Searching among crystals of four elements for a given effective hole mass

Our task is to find, among 16 crystals of four elements, a crystal whose effective hole mass is 0.8 mₑ, within 0.1 mₑ. Each candidate is calculated in turn with revTPSS, using VASP. The crystal structures used here had been relaxed beforehand with PBEsol. Below is the band gap of each candidate, taken from earlier calculations.

| candidate | structure | band gap (eV) |
|---|---|---|
| AlGaIn2O6 | R3 | 2.21 |
| YAlGa2N4 | Pm | 1.27 |
| AlGa2P2N | I-4m2 | 0.68 |
| LaYBe2O5 | Cc | 4.60 |
| AlInTeC | R3m | 0.46 |
| Al2InAs2P | I-4m2 | 1.38 |
| Sc2AlIn3N6 | Amm2 | 1.25 |
| MgZnCd2O4 | Pm | 0.51 |
| Na6AsPSe8 | P-4 | 0.82 |
| Hf2SnPbO6 | P4/mmm | 2.00 |
| Mg3HgTe3Se | R3m | 1.02 |
| Al2InAsP2 | P3m1 | 0.74 |
| HgPb3Te3Se | R3m | 0.66 |
| CaMgSO | R3m | 2.22 |
| LaAlSi2O7 | C2 | 4.77 |
| CuPb2BrO2 | R-3m | 1.66 |

Earlier results for crystals of four elements show that those with a larger band gap mostly have a larger effective hole mass. We use this to guide the choice. Starting with YAlGa2N4, we obtain 1.7 mₑ. The result is above the target. We therefore try AlInTeC, with a smaller band gap of 0.46 eV, and obtain 0.2 mₑ. The last two results, joined by a straight line, reach the target at a band gap of roughly 0.78 eV. Na6AsPSe8, with 0.82 eV, is the nearest candidate left, and its result is 0.8 mₑ. The search is finished, since this crystal comes close enough to 0.8 mₑ. It took three runs.